Goal: find the strain along [0001] under uniaxial stress at which the volume per atom of LiMg2 (P6_3/mmc) is 22.031 Å³, give or take 0.030 Å³. The calculations are done with PBE in GPAW 26.7.0. The available settings are -2, -1, 0, +1 and +2 %, and no others can be run.

At 0 %, the first calculation gives 21.652 Å³. Given that stretching a crystal usually gives it more volume, and with the last value too low, the search moves on to +2 %. That run gives 22.032 Å³. With that, the result is inside the tolerance and no further runs are needed. An interpolation between the runs puts exactly 22.031 Å³ at roughly +1.99 %.